The question was which share of Cl replaced by Br gave MgZnCl4 (C2/m) a lattice parameter b of 6.4460 Å, within 0.0200 Å. It was answered with calculations using PBE+D3(BJ) in VASP 6.6.1. Calculations could be carried out only at 0, 37.5, 75 and 100 %.

Starting at 0 %, the calculated value was 6.1978 Å. The first run sat at one end of the range of settings and fell short of the target. With settings left on one side only, 37.5 % was chosen next. It gave 6.4423 Å. The tolerance was met at this point, and the search ended.